### Search for a specified volume per atom in crystals of space group P-3m1 that contain oxygen

Using SevenNet-0 in SevenNet, we calculate the volume per atom of 10 crystals of space group P-3m1 that contain oxygen one by one until a value of 11.6 Å³, within 0.2 Å³, is found.

The table below gives the known mean atomic mass for every candidate.

| candidate | mean atomic mass (u) |
|---|---|
| HfTiO4 | 48.39 |
| Ba3Nb2SnO9 | 57.37 |
| Ca2SiO4 | 24.61 |
| Ba3V2CdO9 | 51.35 |
| Li2MgSiO4 | 16.28 |
| Na2CoNiO4 | 28.45 |
| La2YAl3O9 | 39.44 |
| YTiAl2O6 | 28.67 |
| LaTiAl2O6 | 33.67 |
| LuYAl2O6 | 41.38 |

The choice of candidates follows a trend from earlier results for crystals of space group P-3m1 that contain oxygen: a higher mean atomic mass mostly comes with a larger volume per atom.

For YTiAl2O6, the first candidate, the volume per atom comes out as 11.0 Å³.

Since the result falls short of the target, the next candidate has a higher mean atomic mass. This is LaTiAl2O6 (33.67 u), which gives 11.6 Å³.

This crystal meets the target, and no further candidates are examined.